For AlB3N4 (P-4m2), the density should come to 3.474 g/cm³, within 0.010 g/cm³, and the task is to find the biaxial strain in the (110) plane that does this. Calculations are made with GFN1-xTB in tblite. The setup allows runs at -3, -1.5, 0, +1.5 and +3 %, with no settings in between or beyond these.

At 0 % the result is 3.338 g/cm³. The value so far is too low. Since stretching a crystal usually lowers its density, the next run moves to −1.5 %, which gives 3.406 g/cm³. Linearly, the last two runs point to about −3.0 %. The run at −3 %, as close as the settings allow, gives 3.476 g/cm³. This lies within the tolerance of the target, so the search ends here.

For reference, here are all of these runs in the order they were carried out.

<table>
<tr><th>strain (%)</th><th>density (g/cm³)</th></tr>
<tr><td>0</td><td>3.338</td></tr>
<tr><td>−1.5</td><td>3.406</td></tr>
<tr><td>−3</td><td>3.476</td></tr>
</table>